At what shear strain between [010] and [100] is the maximum atomic spin moment of La3Fe4Ru4B6 (Fmm2) equal to 1.367 μB, within 0.009 μB? We settle this with PBEsol calculations in GPAW. Calculations can be done at 0, +1.5, +3 and +4.5 % and at no other settings.

Starting at 0 %, we obtain 1.299 μB. We started at the edge of the range and landed too low. From here the search can only go one way, so we try +3 %. This gives 1.395 μB. Going by a straight line through the two latest runs, the target sits at about +2.1 %. We run at +1.5 % and obtain 1.350 μB. So the search ends without a match. Between +1.5 % and +3 % the result crosses 1.367 μB, yet both results miss the tolerance. We report +1.5 %, which gives 1.350 μB, as the closest. A linear estimate puts the target at about +2.1 %.